# Maximum zone-centre phonon frequency without LO shift of LiI (wurtzite) as a function of biaxial strain in the (0001) plane

For LiI (wurtzite), we look for the biaxial strain in the (0001) plane that brings the maximum zone-centre phonon frequency without LO shift to 326.61 cm⁻¹, to within 1.00 cm⁻¹, using PBEsol calculations in Quantum ESPRESSO. Runs can be done only at -2.25, -1.5, -0.75 and 0 %, and at no other settings.

The first run, at 0 %, gives 307.23 cm⁻¹. Run one used an extreme setting, and its value was too low. That leaves settings on one side only, and -1.5 % comes next, giving 320.37 cm⁻¹. A linear estimate from the last two runs points to about -2.21 %. The closest setting we can use is -2.25 %, and it gives 326.89 cm⁻¹. This result is within tolerance, and the search is done.